**The biaxial strain in the (010) plane at which Hf2TiMoSi2 (P2_1/m) attains a prescribed density**

The aim is to find the biaxial strain in the (010) plane at which the density of Hf2TiMoSi2 (P2_1/m) reaches 8.892 g/cm³ within 0.020 g/cm³. Each run uses PBE in GPAW. Only the settings -2.4, -1.2, 0, +1.2 and +2.4 % are available for calculation.

Starting at 0 %, the result is 9.069 g/cm³.

The search has so far given a value that is too high. We used the fact that stretching a crystal usually lowers its density to choose the next setting. That setting is +2.4 %. The result is 8.888 g/cm³. This result matches the target of 8.892 g/cm³ within the tolerance. The search ends here, after two runs.